## Volume per atom of La2O3 (P-3m1) as a function of biaxial strain in the (11-20) plane

The goal is a volume per atom of 15.774 Å³ for La2O3 (P-3m1), within 0.040 Å³. The setting varied is the biaxial strain in the (11-20) plane. Calculations use MACE-MPA-0 in MACE. The available settings are limited to -4.5, -3, -1.5 and 0 %.

The starting setting is −3 %. The calculated value there is 16.032 Å³.

The value so far is too high. Since stretching a crystal usually gives it more volume, the next setting is taken from the side this points to. That setting is −4.5 %. It gives 15.798 Å³. The target of 15.774 Å³ is reached within the tolerance. The search stops after two runs.